Screening crystals of space group P4/mmm that contain germanium by maximum atomic spin moment

I am looking for a crystal among 9 crystals of space group P4/mmm that contain germanium whose maximum atomic spin moment is 1.0 μB, within 0.1 μB. Each candidate is calculated in turn with r2SCAN in the unnamed code. Earlier calculations provide the density of states near the Fermi level for all candidates, listed here.

```
candidate  DOS within 0.2 eV of the Fermi level (states/eV per atom)
Co5Si3Ge2                                                       0.29
CoNiGe2                                                         0.38
FeNi2Ge                                                         0.60
VZn2Ge                                                          0.45
HfVGe2                                                          0.45
TaRu2Ge                                                         0.56
VCd2Ge                                                          0.56
VAl2Ge                                                          0.51
ZrVGe2                                                          0.43
```

For crystals of space group P4/mmm that contain germanium, earlier results suggest that a higher density of states near the Fermi level mostly goes with a larger maximum atomic spin moment, and the choice of candidates follows this. VZn2Ge is calculated first and gives 1.6 μB. Since the value is too high, a lower density of states near the Fermi level is needed. CoNiGe2 has 0.38 states/eV per atom and gives 1.0 μB. So this is the crystal that fits the target of 1.0 μB. The search ends after two runs.